Finding the strain along [010] under uniaxial stress that gives ScAlO3 (C2/m) a target band gap

We determine the strain along [010] under uniaxial stress at which ScAlO3 (C2/m) has a band gap of 3.97 eV. The tolerance is 0.01 eV. Calculations use PBE as implemented in VASP. Calculations are available only at -3, -2, -1 and 0 %.

The first run, at 0 %, gives 4.02 eV. At the edge of the available range, the first setting gives a value above the target. The search is thus restricted to one side. Setting -1 % is tried next and yields 3.97 eV. The search is complete after two runs, as this result lies within the tolerance.